Adjusting the strain along the line at right angles to a shortest lattice vector under uniaxial stress to reach a target minimum optical phonon frequency in C (single layer)

At which strain along the line at right angles to a shortest lattice vector under uniaxial stress does the minimum optical phonon frequency of C (single layer) reach 471 cm⁻¹, within 2 cm⁻¹? To answer this I ran calculations with CHGNet 0.3.0 in the chgnet package. As it stands, we can compute results at 0, +1, +2 and +4 % and at no other settings.

A first run at 0 % gave a value of 451 cm⁻¹. +1 % was tried next, because the first run, made at the end of the range of settings, gave a value that was too low and left candidates on one side only. It gave 460 cm⁻¹. Drawing a straight line through the last two results, one arrives at about +2.2 %. The closest setting available is +2 %, and it gave 470 cm⁻¹. With this result the target is met within the tolerance, after three runs.

Below is a table of all the runs mentioned, kept in their original order.

| strain (%) | min. optical phonon at Γ (cm⁻¹) |
|---|---|
| 0 | 451 |
| 1 | 460 |
| 2 | 470 |